**Matching a wanted formation energy within a set of crystals of space group Fm-3m**

This brief records a search among 14 crystals of space group Fm-3m for a formation energy of -0.953 eV/atom (tolerance 0.090 eV/atom). Each candidate is calculated in turn with VASP at the r2SCAN level. The mean nearest-neighbour distance of each candidate is known from earlier calculations and is listed below.

```
candidate  mean nearest-neighbour distance (Å)
K2TeI6                                    3.21
K2LiScCl6                                 2.69
BaSrNb2O6                                 2.20
KYSn2O6                                   2.18
TiSnF6                                    1.94
K3SbCl6                                   2.92
NaNb2BiO6                                 2.17
La2TiVO6                                  2.11
RbK2BiCl6                                 3.00
Rb2NbSbO6                                 2.18
K3LaCl6                                   3.03
TiSnPb2O6                                 2.14
Au7W                                      2.91
Rb2SnBr6                                  2.88
```

In earlier results for crystals of space group Fm-3m, the mean nearest-neighbour distance and the formation energy mostly rise together, so that a larger mean nearest-neighbour distance tends to accompany a higher formation energy. This informs the choice of candidate.

For the first candidate, TiSnF6, the formation energy comes out as -3.175 eV/atom.

Being too low, the last result points to a larger mean nearest-neighbour distance. K3SbCl6, with 2.92 Å, is calculated next and gives -1.676 eV/atom.

The result is too low, so a crystal with a larger mean nearest-neighbour distance is taken next: K2TeI6, with a mean nearest-neighbour distance of 3.21 Å. It gives -0.989 eV/atom.

This is the crystal that was sought, and the search ends here.